The mean nearest-neighbour distance of 15 crystals that contain rubidium is not yet known. One with 2.4715 Å, within 0.0400 Å, is wanted. They are calculated one at a time with PBEsol in GPAW 26.7.0. The mean atomic mass of each candidate is already known:

| candidate | structure | mean atomic mass (u) |
|---|---|---|
| Rb2SnI5Cl | I4mm | 106.62 |
| Cs3RbO2 | R-3m | 86.03 |
| RbPbIBrCl | Pmmm | 106.98 |
| Rb2Ni3S4 | Fmmm | 52.81 |
| RbNiF3 | cubic perovskite | 40.23 |
| CsRbSnI5Cl | Imm2 | 111.89 |
| RbCdSb | P4/nmm | 106.55 |
| Rb2KAsCl6 | Fm-3m | 49.77 |
| RbKZn2F6 | P4/mmm | 36.93 |
| CsRbPdIBr5 | Imm2 | 94.58 |
| Rb4FeAgF8 | C2/m | 46.97 |
| Rb4PBr | P-6m2 | 75.46 |
| Rb2CuBiCl6 | P-3m1 | 65.62 |
| CsRbInAgCl6 | F-43m | 65.38 |
| CsRbAgBiBr6 | P4mm | 101.47 |

Earlier results on crystals that contain rubidium give a trend. Where the mean atomic mass is higher, the mean nearest-neighbour distance is mostly larger. The choice of candidate follows it.

Rb2CuBiCl6 goes first and gives 2.7612 Å. Since this exceeds the target, the search moves to a lower mean atomic mass. Rb4FeAgF8 has 46.97 u and gives 2.2704 Å. A straight line through the last two results reaches the target at a mean atomic mass near 54.61 u. The closest candidate still left is Rb2Ni3S4 (52.81 u), which gives 2.4452 Å. This is the crystal that was sought. The search ends.